Among 11 crystals of space group Cm, we calculate the band gap of one candidate at a time with PBEsol+D3(BJ) in GPAW, looking for one within 0.05 eV of 0.24 eV. Before these calculations, the structures had been relaxed with r2SCAN.

The mean atomic mass of every candidate is already known:

| candidate | mean atomic mass (u) |
|---|---|
| Ga3SbAs2 | 80.13 |
| Al3In3As5P | 69.25 |
| AlGa2In3P6 | 58.06 |
| AlGa2In3N6 | 49.58 |
| In3SbAs2 | 102.68 |
| Al3SbAs2 | 58.76 |
| Zn3Ga3Sb2AsS3 | 68.33 |
| BaSrHN | 59.99 |
| MgZn3O4 | 35.56 |
| AlGaIn4N6 | 53.34 |
| Al2GaIn2Sb5 | 96.21 |

Past results for crystals of space group Cm point the way, since a higher mean atomic mass in these crystals has mostly come with a smaller band gap.

We start with MgZn3O4, which comes out at 1.35 eV. The result is above the target, so we turn to a crystal with a higher mean atomic mass, namely Al3In3As5P (69.25 u), which gives 0.65 eV. The last two results, joined by a straight line, reach the target at a mean atomic mass of about 88.98 u. Among the remaining crystals, Al2GaIn2Sb5 is nearest with 96.21 u, giving 0.27 eV. This is the crystal we were looking for.